Calculations with PET-OMAD-S in UPET are used to find the strain along [001] under uniaxial stress at which the uniaxial stress of KLaTi2O6 (Pmm2) comes to 0.98 GPa, allowing a deviation of 0.20 GPa. The available settings are restricted to -2.4, -1.2, +1.2 and +2.4 %, and no intermediate values can be computed.

The first run, at -1.2 %, gives -1.40 GPa.

At this stage the result is too low. It is known that more stretching needs more tensile stress, and the search therefore moves to +2.4 %, where the value is 1.65 GPa.

On a linear estimate from the preceding two runs, the target should be met near +1.6 %. The next run is at +1.2 %, the nearest setting available, and gives 0.94 GPa.

It agrees with the target of 0.98 GPa within the tolerance, which concludes the search.